## Strain along [100] under uniaxial stress as a means of setting the uniaxial stress of ZrHfTi2O8 (Cmm2)

At which strain along [100] under uniaxial stress does the uniaxial stress of ZrHfTi2O8 (Cmm2) come to −3.99 GPa, within 0.40 GPa? This question is addressed by PET-MAD-S 1.6 calculations performed with UPET. No settings other than -1, -0.5, +0.5 and +1 % were included in the calculations.

A first run is performed at −0.5 % and gives −2.00 GPa. The result to date is too high. It is established that more stretching needs more tensile stress, so the search continues with −1 %, for which a value of −4.08 GPa is obtained.

Agreement with −3.99 GPa is thus achieved within the tolerance, concluding the search after two runs. Interpolation indicates that exactly −3.99 GPa corresponds to roughly −0.978 %.